Among 15 films with (010) faces, we seek one with a minimum direct gap of 1.60 eV to within 0.10 eV, calculating the minimum direct gap with LDA in the unnamed code for one candidate at a time.

Previously computed values of the mean nearest-neighbour distance are collected for all candidates in the following table.

```
candidate         crystal structure                     film  mean nearest-neighbour distance (Å)
La2YScO6(010)                    Cm                    3.7 Å                                 2.09
Si4Ge3C(010)                     Cm                    3.7 Å                                 2.06
SnSiO4(010)                    Cmmm                   12.7 Å                                 1.83
ZrTi3O8(010)                   Cmmm                    9.8 Å                                 1.89
ZrSi3O8(010)                   Cmmm                    9.4 Å                                 1.76
YSc2In2N5(010)                 Imm2                    6.9 Å                                 2.24
ZnHg2Te2S(010)                    –   13 Å, S at the surface                                 2.51
Zn2CdHg2Te5(010)                 Cm                    4.4 Å                                 2.61
LuTaO4(010)                      Pc                   10.1 Å                                 1.96
La3LuO6(010)                     Cm                    7.7 Å                                 2.21
ZnCd2Te2Se(010)                Imm2                    6.5 Å                                 2.59
ZnHg2Te3(010)                  Imm2                    6.7 Å                                 2.65
Cd2HgSeS2(010)                   Cm                    4.1 Å                                 2.44
ZnHg2Te2Se(010)                   –  13 Å, Se at the surface                                 2.57
Ga2In3As2P3(010)               Imm2                    8.1 Å                                 2.43
```

For films with (010) faces, earlier data suggest that the minimum direct gap is mostly smaller where the mean nearest-neighbour distance is larger, which is used to direct the search.

Ga2In3As2P3(010) is calculated first and gives 1.00 eV.

Since the result lies below the target, the next candidate should have a smaller mean nearest-neighbour distance. The choice is YSc2In2N5(010) (2.24 Å), giving 0.84 eV.

The result for YSc2In2N5(010) moved away from the target, contrary to the rule of thumb, indicating that the mean nearest-neighbour distance alone does not determine the outcome. The search therefore continues. Since the result lies below the target, the next candidate should have a smaller mean nearest-neighbour distance. The choice is Si4Ge3C(010) (2.06 Å), giving 0.90 eV.

With the value too low, a smaller mean nearest-neighbour distance is sought, and SnSiO4(010) (1.83 Å) is selected. It returns 1.76 eV.

A linear estimate based on the two latest results gives a mean nearest-neighbour distance of about 1.87 Å. The closest remaining crystal, ZrTi3O8(010) (1.89 Å), yields 1.63 eV.

The result for ZrTi3O8(010), 1.63 eV, meets the target, completing the search after five runs.